This section shows how to search a set of 10 films with (010) faces that contain oxygen for an ionisation energy of 6.50 eV, within 0.10 eV. The ionisation energy of each candidate is calculated in turn with PBEsol in VASP. Earlier calculations have already given the mean nearest-neighbour distance of every candidate. These values are collected in the following table.

```
candidate,crystal structure,film,mean nearest-neighbour distance (Å)
CsRbCu2O4(010),Amm2,7.6 Å,2.055
NbAlO4(010),P2_12_12,9.9 Å,1.861
GeSnO4(010),Cmmm,13.1 Å,1.933
MgZnO2(010),Cm,4.9 Å,1.902
TiO2(010),P2_1/c,7.3 Å,1.835
TiGeO4(010),Cmmm,6.4 Å,1.843
Ca2SnO4(010),Pbam,4.8 Å,2.102
HfWN2O2(010),Pc,5.0 Å,1.901
CaSc2ZrO6(010),P2_1/c,10.3 Å,2.025
NbGaO4(010),Cmmm,13.4 Å,1.942
```

To choose among the candidates, we can draw on earlier results for films with (010) faces that contain oxygen. In these, crystals with a larger mean nearest-neighbour distance mostly have a lower ionisation energy.

1. We begin with NbGaO4(010). Its ionisation energy comes out as 7.24 eV.
2. The result exceeds the target. Following the rule of thumb, we move to a larger mean nearest-neighbour distance and calculate CaSc2ZrO6(010), whose mean nearest-neighbour distance is 2.025 Å. The result is 6.49 eV.

With this result we have found the crystal we were looking for, and no further candidates need to be examined.